### Following the strain normal to the plane of MgSiO3 (P2_1/c) as the biaxial strain in the (010) plane changes, up to the target value

Here the task is to find which biaxial strain in the (010) plane gives MgSiO3 (P2_1/c) a strain normal to the plane of -1.10 %, within 0.10 %, and r2SCAN calculations in the unnamed code do the work. We're limited here, because the only settings available for a run are -1.6, -0.8, +0.8 and +1.6 %.

Our opening run at -1.6 % yields 1.28 %.

What we have so far is too high. Physics helps here: a crystal that is stretched in a plane usually gets thinner across it. Following that, the next setting is +0.8 %, and it gives -0.59 %.

Following a straight line through the last two results lands us near +1.45 %. Running at the closest setting, +1.6 %, we get -1.14 %.

So we have hit the target of -1.10 % within the tolerance, and it took three runs in total.